I wanted one of 17 crystals that contain palladium with a volume per atom of 15.01 Å³, within 0.30 Å³. The candidates were calculated one by one with r2SCAN in VASP. Known mean atomic mass for all candidates:

```
candidate,structure,mean atomic mass (u)
ZrPd12Si3Ge2,P-6,88.8
GaCdPd10As2,Pmmm,99.7
NiPdPt2Si4,Pm,83.5
In2Pd,I4/mmm,112.0
LuPd2Si2,I4/mmm,88.8
Pd2Sb2TeSe,P2_1,110.5
PdBi,CsCl type,157.7
ZrNbPd2Si4,Pm,63.7
InPd,P-3m1,110.6
Ni2PdPtSi3Ge,Pm,72.0
CuPd,CsCl type,85.0
LiMgPdSn,P-42m,64.1
PdSe,P4_2/mmc,92.7
Ti2TaPd3SiGe2,Pm,85.5
ZrTiPd2Si4,Pm,58.0
Ga2PdPt,P4/mmm,110.2
NiPd7B4,Cm,70.6
```

Among crystals that contain palladium, the earlier data show mean atomic mass and volume per atom mostly rising together: a higher mean atomic mass usually means a larger volume per atom. The choice of candidates follows that.

I started with PdBi, which gives 21.23 Å³. That's too high, so next is a crystal with a lower mean atomic mass: Ga2PdPt, at 110.2 u. It gives 14.76 Å³. It's within the tolerance, so this is the one. Total: two runs.